## Screening crystals with the half-Heusler structure by longitudinal speed of sound

The question was which of 17 crystals with the half-Heusler structure has a longitudinal speed of sound of 4.54 km/s, within 0.08 km/s. The longitudinal speed of sound had to be calculated with PET-OMAD-S in UPET 0.3.1 for one candidate at a time.

For each candidate, the volume per atom has been calculated previously and is given in the following table.

| candidate | volume per atom (Å³) |
|---|---|
| LiAlSn | 21.602 |
| MgCuSn | 19.382 |
| MgAuSb | 22.385 |
| RuMoSi | 15.848 |
| ZrIrSb | 20.790 |
| KNaSe | 31.698 |
| NaSrAs | 30.422 |
| LiMgSn | 21.472 |
| ScCuSn | 19.361 |
| ScNiBi | 19.518 |
| TiPtGe | 17.267 |
| MgAuSn | 21.967 |
| MgPdBi | 22.025 |
| AlCuAg | 16.534 |
| TiPtSi | 16.605 |
| PtIrSi | 14.741 |
| LiCdP | 18.345 |

To choose the next candidate, I relied on earlier results for crystals with the half-Heusler structure: those with a larger volume per atom mostly show a lower longitudinal speed of sound.

Starting with MgAuSn, I obtained a longitudinal speed of sound of 3.63 km/s. As the value was too low, I moved to TiPtSi, whose volume per atom of 16.605 Å³ is smaller. It gave 5.47 km/s. A linear estimate from the last two results gives a volume per atom of about 19.315 Å³. The closest remaining candidate is ScCuSn, with 19.361 Å³, which gave 4.87 km/s. On a straight line through the two latest results, the target corresponds to a volume per atom of about 20.877 Å³. Among the remaining crystals, ZrIrSb is closest at 20.790 Å³. It gave 4.83 km/s. As the value was too high, I moved to LiAlSn, whose volume per atom of 21.602 Å³ is larger. It gave 4.57 km/s. This is the crystal sought. The search took five runs in total.